My target is a density of 6.02 g/cm³ for SrYGaO4 (I4mm), with a tolerance of 0.03 g/cm³. I vary the pressure and calculate each setting with PET-MAD-S 1.6 in UPET 0.3.1. Runs are possible only at 0, 4, 8, 12 and 16 GPa, so the answer has to come from these settings.

My first calculation was at 0 GPa. The result is 5.89 g/cm³. The value so far was too low. Since pressure raises the density, I moved to 4 GPa, on the side this points to, and obtained 6.03 g/cm³. This result lies within the tolerance, and I ended the search at this point. From interpolation between the runs, I put the exact point for 6.02 g/cm³ at about 3.71 GPa.